**A worked search: the band gap of crystals of four elements**

In this example we had 13 crystals of four elements and wanted to find one with a band gap of 3.5 eV, within 0.1 eV. We calculated the band gap with LDA in Quantum ESPRESSO 7.5, one candidate at a time. Before these calculations, the crystal structures had been relaxed with PBEsol.

For every candidate, the mean atomic mass was known in advance. It is given in the table below.

\begin{tabular}{lrr}
\hline
candidate & structure & mean atomic mass (u) \\
\hline
AlIn4Sb4P & P4mm & 100.4 \\
TaNbSi2C4 & P3m1 & 47.3 \\
Be3HgSeS3 & P3m1 & 50.3 \\
GaCo2NiN & P4/mmm & 52.1 \\
Li4YNbO6 & C2 & 25.5 \\
Ni2CuAgPd2 & Amm2 & 83.6 \\
ZrTiPb2O6 & P4/mmm & 64.9 \\
AlGaInP3 & Pm & 50.7 \\
NaLiTa2O6 & R3 & 48.8 \\
Cd5TeSe2S2 & I-4m2 & 91.2 \\
CoPtW8Si2 & P422 & 148.4 \\
Li4Sn2SO5 & Cm & 31.4 \\
Al3BAs2P2 & P3m1 & 37.9 \\
\hline
\end{tabular}

We used a trend seen in earlier results for crystals of four elements: those with a higher mean atomic mass mostly had a smaller band gap. This guided which candidate we picked.

We started with Be3HgSeS3. Its band gap was 1.0 eV. The result was below the target. We therefore picked Li4YNbO6, with a lower mean atomic mass of 25.5 u, and got 3.5 eV. This was the crystal we had been looking for, so the search stopped here.